**Target strain normal to the plane for NbV3O8 (C2/m) through adjustment of the biaxial strain in the (010) plane**

We want to find the biaxial strain in the (010) plane at which NbV3O8 (C2/m) has a strain normal to the plane of -0.59 %, give or take 0.10 %. The runs use PBEsol in VASP. Only the settings -1.5, -0.75, +0.75 and +1.5 % can be computed, and the search is restricted to these values.

Our starting point is +1.5 %, which gives -1.10 %. The result so far is too low, and a crystal that is stretched in a plane usually gets thinner across it. On that basis the search continues with +0.75 %, which returns -0.58 %. The result lies within the tolerance, which completes the search after two runs. For reference, interpolating between runs gives about +0.764 % as the setting for exactly -0.59 %.